Target: an ionisation energy of 6.59 eV, within 0.10 eV, from a pool of 15 films with (110) faces. Each run covers one candidate, using PBE in CP2K. Prior to these calculations, each structure was relaxed using PBEsol.

The table below lists the band gap for each candidate, as known from earlier calculations.

```
candidate       crystal structure                     film  band gap (eV)
HfSiO4(110)                 F-43m                    5.8 Å          0.856
Sc2AlGaN4(110)             P4/mmm                   10.8 Å          0.434
Rb4HCl3(110)               P4/mmm                   12.9 Å          3.108
Al5P3N2(110)                    –   10 Å, N at the surface          0.217
Sc3Al2N5(110)                C2/m                   11.6 Å          0.676
SiS2(110)                   I-42d                   13.6 Å          2.454
NaI(110)                rock salt                    4.5 Å          3.503
KInS2(110)                  I-42d                    7.6 Å          2.132
Al5As2P3(110)                   –  10 Å, As at the surface          0.845
NaCl(110)               rock salt                    4.0 Å          4.491
Ti2N2O(110)                Cmc2_1                   20.5 Å          2.026
MgO(110)                        –  10 Å, Mg at the surface          2.032
InSb(110)             zinc blende                   11.5 Å          0.598
TaBO4(110)               I4_1/amd                    4.4 Å          3.015
InP(110)              zinc blende                    8.3 Å          1.323
```

For films with (110) faces, earlier results mostly pair a larger band gap with a higher ionisation energy. Candidates are picked with this in mind.

1. The first candidate is Sc2AlGaN4(110), with an ionisation energy of 3.76 eV.
2. Too low. Moving to a larger band gap, we try NaI(110) (3.503 eV) and get 5.80 eV.
3. Since the result falls short, the next pick has a larger band gap: NaCl(110) at 4.491 eV, yielding 6.59 eV.

This crystal is the one sought, so the search ends after three runs.